# A search among crystals that contain cadmium for a prescribed Young's modulus

Objective: one of 9 crystals that contain cadmium with a Young's modulus of 56.10 GPa, to within 2.00 GPa. Method: SevenNet-l3i5 in SevenNet, one candidate per run. From earlier calculations, the candidates have the following formation energies:

| candidate | structure | formation energy (eV/atom) |
|---|---|---|
| YCd4PO4 | P4/mmm | -1.2508 |
| Cd3SiO | Pm-3m | -0.0045 |
| Cd5Te2Se2S | R3m | -0.5457 |
| Zn5Cd3S8 | P3m1 | -0.7214 |
| MgZn2Cd2HgO6 | Cm | -1.2508 |
| ZnCdCu2O4 | Pm | -0.7533 |
| Na2SrCdSb2 | Pmc2_1 | -0.6258 |
| CdFeIrPb | P4mm | 0.4772 |
| HfCd2O4 | Pbam | -2.0767 |

The selection is guided by earlier results for crystals that contain cadmium: in these, the Young's modulus mostly falls as the formation energy rises.

The first calculation, for Cd3SiO, yields 27.54 GPa.

The last value lies below the target. Moving to a lower formation energy, Zn5Cd3S8 (-0.7214 eV/atom) is calculated, and 55.89 GPa is obtained.

The target of 56.10 GPa is met by Zn5Cd3S8, with 55.89 GPa, after two runs in total.